Objective: an elastic constant C12 of 19.6 GPa ± 4.0 GPa among 12 crystals of space group I4/mmm that contain oxygen. Method: MACE-MPA-0 in MACE, one candidate per run.

Earlier calculations give the following values of mean nearest-neighbour distance for the candidates.

```
candidate	mean nearest-neighbour distance (Å)
In2TeO2	2.4326
Ba3Ru2O7	2.2252
Ba2TiO4	2.2240
Sc2CuO4	2.0211
Ag2HgO2	2.2043
Rb2K2Br2O	2.9137
Li2Ta2PbO7	2.0627
Sr4Bi2O	2.8970
Sr3Ga2O6	2.0972
Gd2YO2	2.5886
La2PO2	2.5574
K2La2Si3O10	1.9587
```

Among crystals of space group I4/mmm that contain oxygen, a larger mean nearest-neighbour distance has mostly gone with a lower elastic constant C12 in earlier results, and the search uses this to choose the next candidate.

The search begins with In2TeO2, for which the result is 84.0 GPa. Above target. The next candidate, Sr4Bi2O, has a larger mean nearest-neighbour distance of 2.8970 Å and returns 20.8 GPa. This is the crystal that was looked for, and the search ends.